The question is which biaxial strain in the (001) plane brings the minimum direct gap of Mo2Se3S (Pmn2_1) to 1.612 eV, within 0.007 eV. Calculations with HSE06 in VASP answer it. Before these calculations, each structure was relaxed with r2SCAN+D3(BJ). The set of possible settings is limited to -2.4, -1.6, -0.8 and 0 %.

The search starts at 0 %. The result is 1.740 eV.

The first setting lay at the edge of the range. The resulting value was too high. The search could only continue in one direction. It continued with −0.8 %. The value there is 1.703 eV.

The linear estimate from the last two runs is about −2.77 %. The closest setting on offer is −2.4 %. The result is 1.608 eV.

The result lies within the tolerance. No further runs are needed.